We want the pressure that brings the lattice parameter b of TaAlO4 (Cmmm) to 6.4783 Å, to within 0.0060 Å. Calculations with PBEsol in Quantum ESPRESSO are used to find it. Calculations are available only at the following settings: 0, 3, 6 and 9 GPa.

Our first setting is 0 GPa. The result is 6.5181 Å.

The next run uses 3 GPa. It was chosen because the value so far is too high and because pressure usually shortens the lattice parameters. The result is 6.4755 Å.

Since this is close enough to 6.4783 Å, within the tolerance, no further runs are needed. The search took two runs in total.

From interpolation between the runs, the setting for exactly 6.4783 Å is about 2.80 GPa.